## Which of the crystals that contain thallium has the wanted elastic constant C11

Here is how I searched 12 crystals that contain thallium for an elastic constant C11 of 218.13 GPa, within 2.00 GPa. The runs used LDA in CP2K, one candidate at a time.

Below is what earlier calculations give for the volume per atom of each candidate.

| candidate | volume per atom (Å³) |
|---|---|
| TlBiO3 (cubic perovskite) | 15.215 |
| Tl2Te5 (I4/m) | 33.263 |
| KTlBr2 (P-3m1) | 33.470 |
| GaTlGe2Te2 (R3m) | 28.602 |
| CaTl3 (Cu3Au type) | 26.183 |
| TlAgSe2 (I-42d) | 27.778 |
| InTlTe3 (R3m) | 29.770 |
| InTlSe3 (R3m) | 24.230 |
| TlBiS2 (P6_3/mmc) | 25.457 |
| LaTlHg2 (Heusler) | 25.036 |
| GaTlTeSe (R3m) | 28.970 |
| InTlS2 (P6_3/mmc) | 22.770 |

For crystals that contain thallium, earlier results show a clear trend. A larger volume per atom usually means a lower elastic constant C11. So I picked candidates with that in mind.

First up was CaTl3. The result was 57.66 GPa. Too low. Next was TlBiO3, with a smaller volume per atom of 15.215 Å³. The result was 219.04 GPa. This one fits, so I stopped here.